The task is to find which of 14 crystals that contain caesium has a band gap of 3.4 eV, within 0.2 eV. The band gap is calculated one candidate at a time with PBE0@PBE in GPAW. For the crystal structures, a relaxation with another method, r2SCAN, was done first. What we did know from the start is the mean atomic mass of each crystal:

| candidate | structure | mean atomic mass (u) |
|---|---|---|
| Cs2SnPbBrCl5 | I4mm | 84.9 |
| Cs2SnPbBr2Cl4 | I4/mmm | 89.3 |
| Cs2GeSnCl6 | Pm | 67.0 |
| Cs2AgSbCl6 | Fm-3m | 70.8 |
| Cs2CdSe2O6 | R-3m | 57.5 |
| CsClO4 | F-43m | 38.7 |
| Cs2AgSbI6 | Fm-3m | 125.7 |
| Cs2SnBr6 | Fm-3m | 96.0 |
| Cs2AgSbBr6 | Fm-3m | 97.5 |
| CsBr | CsCl type | 106.4 |
| Cs2SnPbBr6 | Fm-3m | 107.1 |
| CsK2Bi | Heusler | 105.0 |
| CsNaGe2Br6 | Pm | 78.1 |
| Cs2PbCl6 | Fm-3m | 76.2 |

Among crystals that contain caesium, a higher mean atomic mass has mostly gone with a smaller band gap in earlier results. I used that to guide the choice.

1. For the first run I took Cs2AgSbBr6, and the result is 2.3 eV.
2. That is too low, so the next candidate should have a lower mean atomic mass: Cs2SnPbBrCl5, with a mean atomic mass of 84.9 u. It gives 2.5 eV.
3. Too low, so the next choice is a crystal whose mean atomic mass is lower. That is Cs2PbCl6, at 76.2 u, and it comes out at 3.3 eV.

This is close enough to the target of 3.4 eV, so the search ends here, after three runs.